Here is how I found the pressure at which ZnSnO2 (P2_1/m) has a density of 5.8 g/cm³, to within 0.1 g/cm³. All runs were done with rev-vdW-DF2 in VASP 6.6.1. Runs are possible only at 0, 5, 10 and 15 GPa, so that is the set of settings to choose from.

The first run, at 5 GPa, gave 6.4 g/cm³.

Since the value was too high and pressure raises the density, the sensible next step was 0 GPa. It gave 5.8 g/cm³.

Since this lies within the tolerance, the search was complete after two runs.